Search over strain along the line at right angles to a shortest lattice vector under uniaxial stress for a target film height in In4TeSeS2 (single layer)

This search aimed to find the strain along the line at right angles to a shortest lattice vector under uniaxial stress that brings the film height of In4TeSeS2 (single layer) to 5.633 Å, within 0.005 Å. All runs used SevenNet-0 in SevenNet. Calculations could be set up at -2, -1, 0, +1 and +2 % and at no other settings.

The first run, at 0 %, gave 5.614 Å. The value was below the target. Since the direction was not yet known, we tried −1 % next and got 5.635 Å. It lay within the tolerance, and the search stopped there. An interpolation between the runs gave about −0.90 % as the setting for exactly 5.633 Å.